**Searching among crystals of space group P-6m2 for a chosen band gap**

The search covers 14 crystals of space group P-6m2, with the goal of a band gap of 2.42 eV within 0.20 eV. One candidate at a time is calculated with G0W0@PBE, run in VASP. The calculations start from structures that had previously been relaxed with PBEsol.

The table below gives the known mean atomic mass of every candidate.

```
candidate   mean atomic mass (u)
AlGaIn2O6                     42
ScAlN2                        25
SnSiO4                        35
CaPbO2                        70
YHSe                          56
KSrGeO3F                      38
MgPbSeS                       86
Y2GaInO6                      46
RbNaLi2Se4                    55
LiScS2                        29
Sc2AlGaO6                     28
Sc3InN4                       38
KCaCO3F                       23
Ca2BrCl3                      44
```

Previous work on crystals of space group P-6m2 indicates that a higher mean atomic mass usually accompanies a smaller band gap. This relation helps decide which candidate to try next.

For Ca2BrCl3, the first candidate, the result is 6.67 eV.

The result lies above the target, so the next choice is CaPbO2, with a higher mean atomic mass of 70 u. This gives 1.87 eV.

To raise the value toward the target, we move to a lower mean atomic mass with YHSe, whose mean atomic mass is 56 u. Its result is 2.39 eV.

The value of 2.39 eV for YHSe satisfies the target of 2.42 eV, and the search is complete after three runs.